I want to find the strain along [100] under uniaxial stress at which the transverse strain of Zn2CdSe2S (Cm) reaches 0.15 %, within 0.03 %, using Stillinger-Weber calculations in LAMMPS. For this, I am restricted to runs at -1, -0.5, +0.5 and +1 %.

The first run, at -1 %, gives 0.29 %. So far the result is too high. I know that a crystal that is stretched in one direction usually shrinks across it, so the next setting to try was +0.5 %. It gave -0.14 %.

The last two runs, joined by a straight line, point to about -0.51 %. The closest I can take is -0.5 %, which gives 0.15 %. Good enough: the result is within tolerance, and I made three runs in total.